The target here is a band gap of 0.357 eV for Cd5Te4Se (R3m), accepted within 0.005 eV. Runs at different values of the biaxial strain in the (0001) plane are calculated with PBEsol in VASP 6.6.1 until one meets it. Runs are available only at the following settings: -1.6, -0.8, 0, +0.8 and +1.6 %.

The starting point is +0.8 %, and the result there is 0.367 eV. This is above the target, and a single run does not show which way to move, so a second run is made at -0.8 %. It gives 0.322 eV. The target falls between the results for -0.8 % and +0.8 %, so a setting between them is chosen next: 0 %, which gives 0.344 eV. No available setting meets the tolerance. The neighbouring settings 0 % and +0.8 % give results on either side of 0.357 eV, and of the two, +0.8 % comes closest with 0.367 eV. Interpolating linearly between them places the target near +0.45 %.